Finding the wanted bulk modulus among crystals that contain oxygen

We search 15 crystals that contain oxygen for a bulk modulus of 236 GPa, with a tolerance of 6 GPa. Candidates are calculated one by one using SevenNet-0+D3(BJ) in SevenNet.

The following table gives the volume per atom of the candidates, taken from earlier calculations.

| candidate | structure | volume per atom (Å³) |
|---|---|---|
| LiBiO3 | R-3 | 12.48 |
| Li4Si3GeO10 | P1 | 11.67 |
| SrCaHf2O6 | P4/mmm | 13.80 |
| Y3NbO7 | Cmcm | 13.19 |
| Hf2SiGeO8 | Imm2 | 10.64 |
| Sc4Zr2TiO12 | R-3 | 11.63 |
| YNbO4 | P2/c | 12.41 |
| La3YZr4O14 | R-3m | 14.16 |
| ZrSi2GeO8 | Cmm2 | 9.59 |
| Cd4SiSnO8 | F-43m | 13.06 |
| MgZnCd4O6 | C2 | 15.00 |
| LaY2ScO6 | R3 | 14.57 |
| SiGeSn2O8 | Pmmm | 10.65 |
| MgGeO3 | R32 | 9.75 |
| HfTi2SiO8 | Immm | 10.30 |

Within crystals that contain oxygen, earlier results show that the bulk modulus is mostly lower when the volume per atom is larger. Candidates are chosen with this in mind.

For MgZnCd4O6, the first candidate, the calculation gives 107 GPa. We need a higher value and therefore a smaller volume per atom. The next candidate, Hf2SiGeO8 (10.64 Å³), yields 212 GPa. The last two results, joined by a straight line, point to a volume per atom near 9.64 Å³. Running ZrSi2GeO8, whose volume per atom of 9.59 Å³ is the nearest among those left, gives 233 GPa. With this result the target of 236 GPa is met, and the search among the crystals is complete.